**Setting the effective hole mass of YTaO4 (P2/c) by means of strain along [010] under uniaxial stress**

The effective hole mass of YTaO4 (P2/c) depends on the strain along [010] under uniaxial stress. The aim is a value of 2.06 mₑ, within 0.02 mₑ. The runs use PBEsol in SIESTA 5.4.2. A prior relaxation with PBE provided the structures for these calculations. Calculations are available only at -2, -1, 0 and +1 %.

Run 1 is at -2 % and gives 1.92 mₑ. The first run used an extreme setting. Its value was too low. Only settings on one side remain. The next run uses -1 %. It gives 1.94 mₑ. The value moved toward the target but did not reach it. A run further on, at +1 %, gives 2.23 mₑ. The last two runs define a straight line. It meets the target at about -0.2 %. The next run is at 0 %, the nearest available setting, and gives 2.07 mₑ. This is within the tolerance. The search ends here.